Search over biaxial strain in its plane for a target electron affinity in ZrBrN (single layer)

The aim here is to find the biaxial strain in its plane at which the electron affinity of ZrBrN (single layer) reaches 3.90 eV within 0.03 eV, using HSE06@PBE calculations in GPAW 26.7.0. Each structure entered these calculations after a prior relaxation with LDA. Runs are available at -2, -1, 0, +1 and +2 % and at no other settings, which means the setting in question can only be one of these.

Starting at 0 %, the calculation gives 3.84 eV. Being too low, this value calls for a second run to settle the direction, made at +1 % and giving 4.00 eV. The settings 0 % and +1 % sit next to each other and their results enclose 3.90 eV, but both fall outside the tolerance. Of the two, 0 % comes closest, at 3.84 eV. A straight line drawn between the results meets the target at roughly +0.4 %.